Out of 9 crystals that contain gallium, one is sought whose formation energy equals -0.14 eV/atom within 0.03 eV/atom. The formation energy is computed candidate by candidate with LDA in CP2K.

The following table gives the known mean atomic mass of each candidate.

| candidate | structure | mean atomic mass (u) |
|---|---|---|
| GaIn5Sb3As3 | Cm | 103 |
| GaCo | CsCl type | 64 |
| AgGaS2 | R3m | 60 |
| AlGa2AsN4 | P-4m2 | 37 |
| MgAlGa3CdS8 | R3m | 45 |
| Ga3InAsP3 | Cm | 61 |
| Ga3BP4 | R3m | 43 |
| ScGaO3 | P6_3/mmc | 33 |
| Ga3AsP2 | Cm | 58 |

Among crystals that contain gallium, the mean atomic mass and the formation energy mostly rise together, according to earlier results. The search uses this relation.

1. First, Ga3AsP2 is examined. Its formation energy is -0.38 eV/atom.
2. Too low a value calls for a higher mean atomic mass. The candidate GaCo, with 64 u, is calculated next and gives -0.31 eV/atom.
3. The value falls short of the target, so the search moves to a higher mean atomic mass. The next candidate, GaIn5Sb3As3, has 103 u. It yields -0.14 eV/atom.

This crystal is therefore the one sought, and the search ends.